## Selecting a crystal from crystals that contain titanium by its bulk modulus

This section asks which of 13 crystals that contain titanium reaches a bulk modulus of 99.1 GPa, to within 6.0 GPa. Candidates are calculated one by one with PET-OMAD-S in UPET. For each candidate, the formation energy is available from earlier calculations. The table that follows gives these values.

| candidate | formation energy (eV/atom) |
|---|---|
| Ti2Nb4C3 (P-3m1) | −0.606 |
| TiNbCu6 (Pmm2) | −0.021 |
| TiAl3N4 (Pm-3m) | −1.400 |
| TiMo3N4 (C2/m) | −0.911 |
| TiAl2 (Cmcm) | −0.356 |
| ZrTiC2 (P4/mmm) | −0.834 |
| Ti3V3Al2C4 (P3m1) | −0.732 |
| Ti5Ru4W (P4/mmm) | −0.592 |
| TiAl7Rh3W (P312) | −0.427 |
| Ti4Al3Si (Cmmm) | −0.478 |
| Ti2NbCN2 (Imm2) | −1.467 |
| TiMoS4 (Cmmm) | −0.889 |
| Zr2HfTiN4 (P2/m) | −1.938 |

Earlier results for crystals that contain titanium point to a relation between formation energy and bulk modulus. A higher formation energy mostly comes with a lower bulk modulus. The search is guided by this relation.

The search starts with Zr2HfTiN4, which gives 247.1 GPa.

Since the result is too high, ZrTiC2 is chosen next for its higher formation energy of −0.834 eV/atom. It yields 223.4 GPa.

Since the result lies above the target, a crystal with a higher formation energy is taken next: TiAl2, at −0.356 eV/atom, which gives 98.2 GPa.

The result meets the target of 99.1 GPa within the tolerance. This crystal is the one sought, and the search ends after three runs.